The biaxial strain in the (001) plane at which ScAlO3 (C2/m) reaches a target minimum direct gap

The question was at which biaxial strain in the (001) plane the minimum direct gap of ScAlO3 (C2/m) comes to 3.998 eV, within 0.004 eV. We answered it with PBE calculations in VASP 6.6.1. Only the settings -2.25, -1.5, -0.75 and 0 % can be computed.

At 0 %, the first calculation gave 4.051 eV. Starting at the limit of the range, the first run gave too high a value. The remaining settings all lie on one side of it. Of these, -0.75 % comes next. Its run gives 4.023 eV. Drawing a straight line through the last two results gives about -1.42 % for the target. The closest setting available, -1.5 %, gave 3.996 eV. This meets the tolerance. In total, the search required three runs.